Which of 13 films with (010) faces that contain selenium has an electron affinity of 3.980 eV, within 0.040 eV? The electron affinity is calculated with LDA in VASP 6.6.1 for one candidate at a time. All structures had first been relaxed with PBEsol. The band gap of each candidate is known from earlier calculations and is listed below.

| candidate | crystal structure | film | band gap (eV) |
|---|---|---|---|
| Ge3TeSeS(010) | Cm | 4.0 Å | 0.9 |
| BiSbTe2Se(010) | Cm | 8.5 Å | 0.4 |
| Pb3SeS2(010) | Immm | 12.0 Å | 1.0 |
| AgAuSe2(010) | – | 8 Å, Ag at the surface | 0.2 |
| Ge2SnSe3(010) | Cm | 4.0 Å | 1.0 |
| ZnBe2CdTe3Se(010) | Cm | 10.3 Å | 1.9 |
| Hg6Te5Se(010) | Cm | 13.7 Å | 0.2 |
| AlAgSeS(010) | Cc | 8.2 Å | 1.7 |
| Sb4Te3Se3(010) | C2/m | 4.2 Å | 1.3 |
| Ge2SnTe2Se(010) | Cm | 8.3 Å | 0.3 |
| Ga2HgSe2(010) | C2/m | 9.3 Å | 0.7 |
| GePbSeS(010) | Pmn2_1 | 11.5 Å | 0.6 |
| Pb5SeS4(010) | Immm | 8.9 Å | 0.7 |

For films with (010) faces that contain selenium, earlier results indicate that the electron affinity is mostly smaller where the band gap is larger. The search uses this as a guide.

For Ge2SnSe3(010), the first candidate, the result is 4.109 eV. Next, because the value is too high, comes Sb4Te3Se3(010), whose band gap of 1.3 eV is larger. Its result is 3.959 eV. So Sb4Te3Se3(010), with 3.959 eV, is the crystal sought, found after two runs.